Which of the crystals of space group P4/mmm that contain iridium has the wanted density?

Among 15 crystals of space group P4/mmm that contain iridium, we look for one with a density of 12.6 g/cm³, within 0.4 g/cm³. The density is calculated with PET-OMat-S using UPET 0.3.1, for one candidate after another. For each candidate we already know the mean atomic mass, as the following table shows.

| candidate | mean atomic mass (u) |
|---|---|
| TaVIr2 | 154.08 |
| CuIr | 127.88 |
| NbIr | 142.56 |
| Al4CoNiIr2 | 76.25 |
| La2In8Ir | 126.24 |
| Cu7Ir | 79.63 |
| Co2NiPt4Ir | 143.64 |
| Al4Ni2AgIr | 65.68 |
| GaIrRe6 | 172.40 |
| Fe2PdIr | 102.58 |
| FeNiIr2 | 124.74 |
| K2IrMoO6 | 46.24 |
| Al3Co2Ir | 65.17 |
| Ag2PtIr | 150.76 |
| Ga3Co2Ir | 86.54 |

The choice is guided by earlier results for crystals of space group P4/mmm that contain iridium. In these, a higher mean atomic mass mostly comes with a higher density.

For the first candidate, Cu7Ir, the density is 10.8 g/cm³. As the value falls short of the target, a crystal with a higher mean atomic mass is chosen next. This is Fe2PdIr, at 102.58 u, and the result is 12.6 g/cm³. This matches the target within the tolerance, so this crystal is the one we were looking for.